### On the biaxial strain in the (001) plane required for a given volume per atom in Nb3CN2 (C2/m)

At which biaxial strain in the (001) plane does the volume per atom of Nb3CN2 (C2/m) reach 10.459 Å³, within 0.010 Å³? This was determined by PET-OMAD-S calculations in UPET 0.3.1. Results can be obtained at -2.25, -1.5, -0.75 and 0 %, but not at intermediate or further settings.

The first run, at 0 %, gives 10.727 Å³.

The result up to this point is too high. Given that stretching a crystal usually gives it more volume, the setting -0.75 % is taken next, and it gives 10.635 Å³.

The last two runs, joined by a straight line, point to approximately -2.18 %. At -2.25 %, the closest available setting, the value is 10.462 Å³.

This value meets the target within the tolerance, and the search is therefore complete.